### SrNbSeO2 (P4/mmm): finding the pressure that gives a target lattice parameter a

At which pressure does the lattice parameter a of SrNbSeO2 (P4/mmm) come to 3.9772 Å, within 0.0050 Å? This is determined here by calculations with LDA, carried out in SIESTA 5.4.2. Only the settings 0, 5, 10 and 15 GPa were available for the runs.

Starting from 15 GPa, the first result is 3.9518 Å. At this point the result is too low. It is known that pressure usually shortens the lattice parameters. This points the search toward 5 GPa, where the value is 4.0121 Å.

From the last two runs, a linear estimate puts the target at about 10.8 GPa. The closest setting available is 10 GPa, and there the result is 3.9804 Å. The value is close enough to the target, and the search ends after three runs.